The aim here is to find at which share of S replaced by Te the transverse speed of sound of BaS (rock salt) comes to 1.850 km/s, within 0.060 km/s. I answer this with PET-OMAD-S calculations in UPET. Calculations can be carried out only at the following settings: 0, 25, 50 and 100 %.

I began at 25 % and obtained 2.172 km/s. With the result above the target and no direction yet known, I tried 100 % next, which gave 1.728 km/s. Because the target lies between what I obtained at 25 % and at 100 %, the intermediate setting 50 % came next, giving 2.021 km/s. No available setting reached the target. The neighbouring settings 50 % and 100 % gave results on either side of 1.850 km/s, but neither fell within the tolerance. The closer of the two was 100 %, with 1.728 km/s, and a linear interpolation between them places the target at about 79 %.